The target is a volume per atom of 20.45 Å³ for InCuAgSn (P3m1), with a tolerance of 0.03 Å³, and the setting to be varied is the biaxial strain in the (10-10) plane. The calculations are done with LDA in CP2K. The calculations are possible at the settings 0, +1, +2 and +3 % and at no others.

As a starting point, a run at 0 % yields 20.26 Å³. So far the value is too low. Since stretching a crystal usually gives it more volume, the next setting should lie on the side that corrects this, and +2 % was chosen. It gave 20.63 Å³. A linear estimate from the last two points puts the target at roughly +1.0 %. The next run is therefore made at +1 %, the nearest available setting, and gives 20.44 Å³. This is close enough to the target to end the search, which took three runs in total.